We look for the isotropic strain at which the volume per atom of SnC (rock salt) reaches 15.08 Å³ within 0.20 Å³, and answer this with PBE calculations in the unnamed plane-wave code. Calculations are possible at -1.46, 0, +0.55, +2.82, +5.24 and +5.66 % and at no intermediate or further settings.

The search begins at +5.24 %, where the result is 16.13 Å³. The current result is too high. It is known that a stretched lattice has more volume per atom. The search accordingly steps to +2.82 %, where the value becomes 15.04 Å³.

This lies within the tolerance of the target, so the search ends. For exactly 15.08 Å³, interpolation between the runs suggests about +2.909 %.